The biaxial strain in the (010) plane at which the strain normal to the plane of Cu5AuSn6 (C2/m) reaches -4.28 % within 0.40 % is sought. It is determined by PET-OMat-S calculations with UPET 0.3.1. The settings available for runs are limited to -3, -1.5, +1.5 and +3 %.

A first run is made at +1.5 %, giving -1.68 %.

It is known that a crystal that is stretched in a plane usually gets thinner across it. With the current value too high, +3 % was therefore chosen next, and -4.12 % was obtained.

This is within the tolerance, and the search ends.